The goal was to identify which of 14 films with (11-20) faces has an ionisation energy of 5.53 eV to within 0.09 eV. For this purpose, the ionisation energy was calculated with PBEsol in VASP 6.6.1, one candidate after another.

The following table gives, for each candidate, the band gap known from earlier calculations.

```
candidate	crystal structure	film	band gap (eV)
Ga3AlAs4(11-20)	R3m	4.0 Å	1.59
Y2ScInN4(11-20)	R3m	5.0 Å	0.61
Cd2AsCl(11-20)	P3m1	4.4 Å	1.75
MgZn4Se4S(11-20)	R3m	6.0 Å	2.16
Tl2BrCl(11-20)	R-3m	9.1 Å	2.85
AlBiO3(11-20)	R3c	5.4 Å	2.29
AlGaInSb3(11-20)	P3m1	8.9 Å	0.67
Mg2SeS(11-20)	R-3m	7.5 Å	1.50
Mg2Cd2HgS5(11-20)	R3m	6.1 Å	1.89
CaAlAs(11-20)	P3m1	7.9 Å	0.32
LiNbO3(11-20)	R3c	10.3 Å	3.11
Hg5Si2Ge3S5(11-20)	–	9 Å, Si at the surface	0.52
InAlN2(11-20)	R3m	8.2 Å	0.82
InSb(11-20)	wurtzite	6.9 Å	0.65
```

Since earlier results for films with (11-20) faces show that a higher ionisation energy is mostly found where the band gap is larger, the search was directed accordingly. The initial calculation, for Mg2Cd2HgS5(11-20), gives 5.87 eV. The value exceeds the target, and we therefore selected Ga3AlAs4(11-20), whose band gap of 1.59 eV is smaller. Its calculation gives 5.33 eV. A straight line through the last two results puts the target at a band gap of about 1.70 eV. Of those left, Cd2AsCl(11-20) comes nearest (1.75 eV), and it gives 5.59 eV. This crystal is therefore the one sought, and the search ended after three runs.